Among 8 crystals of space group R-3m, we search for one with a band gap of 2.09 eV within 0.10 eV. Candidates are computed one by one using HSE06+D3(BJ) in VASP 6.6.1. The structures used here come from relaxations with r2SCAN+D3(BJ).

The table below lists the known mean atomic mass of every candidate.

| candidate | mean atomic mass (u) |
|---|---|
| BSe | 44.9 |
| HfTe2 | 144.6 |
| SiP | 29.5 |
| Tl2O | 141.6 |
| BS | 21.4 |
| TaSe2 | 113.0 |
| P | 31.0 |
| Bi3Se4 | 134.7 |

The choice of candidates relies on a trend from earlier results for crystals of space group R-3m: a higher mean atomic mass mostly goes with a smaller band gap.

1. We begin with TaSe2, obtaining 0.00 eV.
2. Next is BS, whose mean atomic mass of 21.4 u is lower. Its result is 2.91 eV.
3. The linear estimate for mean atomic mass is about 47.2 u. Of the remaining candidates, BSe (44.9 u) is nearest and returns 2.67 eV.

Combining the completed calculations with the search criterion places the mean atomic mass of the sought crystal between 44.9 u and 113.0 u. None of the untested candidates lies within this window. Among the crystals computed so far, BSe came closest, with 2.67 eV.